Here's a search for the biaxial strain in the (0001) plane at which TaNbCo4 (P-3m1) has a volume per atom of 12.823 Å³ (tolerance 0.030 Å³). All runs are PBE, done in VASP 6.6.1. For reference, the setup only allows runs at -2, -1, 0, +1 and +2 %.

The first setting tried is 0 %, which gives 12.676 Å³. The value so far is too low. Since stretching a crystal usually gives it more volume, the next setting to try is +1 %, which gave 12.835 Å³. Good enough, as it's inside the tolerance, and the search ends there. For exactly 12.823 Å³, interpolation between runs gives a setting of about +0.92 %.